This section looks for the biaxial strain in the (001) plane at which the in-plane stress of Si2GeSnO8 (Pm) comes to -5.9 GPa (to within 0.6 GPa). The calculations use SevenNet-l3i5+D3(BJ) in SevenNet. A run may be requested at -1.5, -0.75, +0.75 and +1.5 %, but not at any other setting.

Starting at -0.75 %, we obtain -2.8 GPa.

So far the result is too high. Given that more stretching needs more tensile stress, the setting on the side indicated is -1.5 %, and it yields -5.7 GPa.

That is close enough to the target to count, and the search ends here.